The question is this. Which of 13 crystals of space group F-43m has a longitudinal speed of sound of 5.32 km/s, within 0.20 km/s? The longitudinal speed of sound is calculated for one candidate at a time, with PET-OMat-S in UPET.

We begin with known results. Earlier calculations provide the mean nearest-neighbour distance of each candidate, as listed below.

| candidate | mean nearest-neighbour distance (Å) |
|---|---|
| Ta4FeS8 | 2.38 |
| TiGeO4 | 1.76 |
| TiCu4W | 2.55 |
| LuAlNiRe | 2.75 |
| AlCo4W | 2.45 |
| Li2CuSn | 2.73 |
| MoTeS | 2.53 |
| RbNdMgHg | 3.51 |
| TiCoPtMo | 2.64 |
| SrNiWPbO6 | 2.14 |
| BaSrTaAlO6 | 2.14 |
| SiGeO4 | 1.63 |
| SrLiTiH6 | 1.98 |

Earlier results suggest a rule that holds for crystals of space group F-43m. Where the mean nearest-neighbour distance is larger, the longitudinal speed of sound is mostly lower. We follow this rule in choosing candidates.

1. We begin with SiGeO4. The result is 8.74 km/s.
2. Too high. We move to a larger mean nearest-neighbour distance and select TiCoPtMo, with 2.64 Å. There the value is 4.81 km/s.
3. On a linear estimate, the target corresponds to a mean nearest-neighbour distance of about 2.51 Å. The nearest remaining candidate is MoTeS, with a mean nearest-neighbour distance of 2.53 Å. It yields 3.79 km/s.
4. Contrary to the guide, MoTeS took us further from the target. Evidently the mean nearest-neighbour distance does not decide everything. We go on. Being too low, this value points to a crystal with a smaller mean nearest-neighbour distance. SrNiWPbO6, with 2.14 Å, is calculated next and gives 5.25 km/s.

The search is complete after four runs. This is the crystal sought.